The search concerns 13 crystals of space group Cmmm. The aim is to find one with a formation energy of -2.15 eV/atom ± 0.10 eV/atom, calculating the candidates one at a time with LDA in CP2K 2026.2.

For each candidate, the volume per atom is already available from previous calculations.

```
candidate    volume per atom (Å³)
TiGeO4                        9.6
GeSnO4                       10.4
GaAlN2                       11.2
ZrMo3N4                      10.1
Al4Sb3P                      19.8
TiSiO4                        8.9
Rb2Ca2BrCl5                  29.6
ZrTi2O                       14.0
TiSnO4                       10.9
Fe2CoSn3                     16.4
ZrTi3N4                       9.7
MgZnO2                       12.1
TiSi                         13.8
```

Previous results for crystals of space group Cmmm relate the two properties. Those with a larger volume per atom mostly have a higher formation energy, and this directs the choice. TiSiO4 is calculated first and gives a formation energy of -3.17 eV/atom. Since the value is too low, the search moves to a larger volume per atom. ZrTi2O, with 14.0 Å³, gives -1.68 eV/atom. By a linear estimate from the last two results, the target corresponds to a volume per atom near 12.4 Å³. MgZnO2, with 12.1 Å³, is the closest remaining candidate and gives -2.15 eV/atom. This crystal is the one sought, and the search ends.